Crystals of two elements screened for density of states near the Fermi level

Which of 11 crystals of two elements has a density of states near the Fermi level of 0.422 states/eV per atom within 0.050 states/eV per atom? Candidates are calculated one after the other with PW91 in PySCF. The calculations were performed on structures previously relaxed with r2SCAN. The table below gives the mean atomic mass for each candidate.

| candidate | structure | mean atomic mass (u) |
|---|---|---|
| Ta3Si5 | P4/mmm | 85 |
| AlRu | CsCl type | 64 |
| NbB2 | P6/mmm | 38 |
| NbRu | CsCl type | 97 |
| ZrB2 | P6/mmm | 38 |
| TaNb | P4/nmm | 137 |
| NbW | P4/nmm | 138 |
| NbAg | P4/nmm | 100 |
| TaRu | CsCl type | 141 |
| HfB2 | P6/mmm | 67 |
| LiAg | CsCl type | 57 |

Among crystals of two elements, a higher mean atomic mass has mostly been found together with a higher density of states near the Fermi level in earlier results. This trend is used to select candidates.

The search starts with ZrB2, which gives 0.099 states/eV per atom. Since the value is below the target, AlRu is chosen next for its higher mean atomic mass of 64 u. It yields 0.743 states/eV per atom. The linear estimate is a mean atomic mass of about 51 u. Among the candidates not yet calculated, LiAg is closest with 57 u. It gives 0.286 states/eV per atom. The search ends without a match. Based on the results so far and the selection rule, the wanted crystal should have a mean atomic mass between 57 u and 64 u, but none of the remaining candidates falls in that range. The closest result was that of LiAg, at 0.286 states/eV per atom.